Here the question is which of 15 crystals of two elements reaches a minimum direct gap of 4.2 eV, give or take 0.3 eV. The minimum direct gap is computed for one candidate at a time, with mTASK in VASP. The structures were not relaxed with the method used for these calculations. They come from an earlier relaxation with r2SCAN. We already have the mean atomic mass for each crystal, as follows.

| candidate | mean atomic mass (u) |
|---|---|
| CaTe (NiAs type) | 84 |
| PbCl2 (Pnma) | 93 |
| GaN (wurtzite) | 42 |
| TeO3 (R-3c) | 44 |
| TiS2 (rutile) | 37 |
| CaF2 (fluorite) | 26 |
| GaSb (zinc blende) | 96 |
| GaSb (R-3m) | 96 |
| MgO (rock salt) | 20 |
| ZnS (zinc blende) | 49 |
| GaSb (P4_2/mnm) | 96 |
| AlN (R3m) | 20 |
| AlN (P4_2/mnm) | 20 |
| GaSb (wurtzite) | 96 |
| ZnTe (zinc blende) | 96 |

The choice is guided by earlier results for crystals of two elements, in which a higher mean atomic mass mostly goes with a smaller minimum direct gap.

1. First, ZnTe is calculated, with a result of 2.7 eV.
2. The result is too low. Going to a lower mean atomic mass leads us to CaTe (mean atomic mass 84 u), with a result of 3.5 eV.
3. This is too low, so we move to a crystal with a lower mean atomic mass: ZnS, with 49 u. It gives 4.1 eV.

The result is within the tolerance, so this is the crystal we were looking for.